The question addressed was which of 11 crystals that contain platinum attains a density of 16.4 g/cm³, within 0.3 g/cm³. The density was calculated successively for single candidates, using BEEF-vdW with VASP. Known values of the mean atomic mass for the candidates are listed as follows.

```
candidate           mean atomic mass (u)
AgPtMo2 (Pmm2)                       124
PtSe (rock salt)                     137
Al7Co4NiPt2 (Pm)                      62
Au3Pt (Cu3Au type)                   196
Ta2PtW (Ama2)                        185
TiPt2Mo5 (P-4m2)                     115
CoPtSi2 (Pmc2_1)                      78
FeCoPtMo (P4/nmm)                    101
PtWMo2 (Amm2)                        143
Pt2SeS (P4/mmm)                      125
PtRhMo2 (Pmm2)                       122
```

The selection is guided by earlier results for crystals that contain platinum, in which a higher mean atomic mass mostly went with a higher density.

The calculations began with CoPtSi2, whose density came out as 9.5 g/cm³. Since the last result was too low, a candidate with a higher mean atomic mass was taken. For PtWMo2 (143 u), 15.0 g/cm³ was obtained. A result below the target was obtained, so Ta2PtW was selected, having a higher mean atomic mass of 185 u. The calculation gave 18.0 g/cm³. The search was stopped after three runs. As follows from the results collected and the rule applied, the wanted crystal should have a mean atomic mass between 143 u and 185 u. No candidate in this interval remains to be tried. Of the values obtained, 15.0 g/cm³ for PtWMo2 came closest to 16.4 g/cm³.